For YSc2Al2InN6 (P1), we want a distance to the site's neighbours of 2.096 Å (within 0.004 Å) and ask which share of N replaced by C gives it. Calculations with PBE in the unnamed code were used to find out. Only the settings 0, 5.56, 8.33 and 16.67 % were possible for the runs.

At 5.56 %, the result is 2.160 Å. This is too high, and one run cannot tell us which way to go, so we tried 16.67 % next. It gives 2.185 Å. We went in the wrong direction there. Switching to the other side, at 0 %, gives 2.095 Å. That lies within the tolerance of the target, so no more runs are needed. An interpolation between the runs puts the exact value of 2.096 Å at about 0.09 %.